# Crystals that contain fluorine: selection by mean nearest-neighbour distance

This report covers a search among 13 crystals that contain fluorine for a mean nearest-neighbour distance of 2.0423 Å within 0.0200 Å. Each candidate is calculated separately with WC in SIESTA.

The table below gives the mean atomic mass of every candidate, known in advance.

```
candidate	structure	mean atomic mass (u)
HfPbO2F2	R3m	75.95
Li2AgHF2	P-3m1	26.79
Ag2F3	R-3c	54.55
SrCuSeF	P4/nmm	62.28
Ba3CaCl4F4	I4mm	55.82
CaPbF4	R-3m	53.88
PdF2	rutile	48.14
CsKHfF6	P3m1	51.61
Li2ZnCdF6	R3	30.57
SrAgOF	P4/nmm	57.62
ZnF2	rutile	34.46
KMgF3	cubic perovskite	24.08
Cu2F3	R-3c	36.82
```

For crystals that contain fluorine, earlier results link a higher mean atomic mass to a mostly larger mean nearest-neighbour distance. The next candidate is chosen on that basis. Run 1: Ag2F3, 2.2803 Å. This is too high, so a crystal with a lower mean atomic mass is next: ZnF2, with 34.46 u. It gives 2.0324 Å. That matches the target of 2.0423 Å, so this crystal is the one sought. The search is complete after two runs.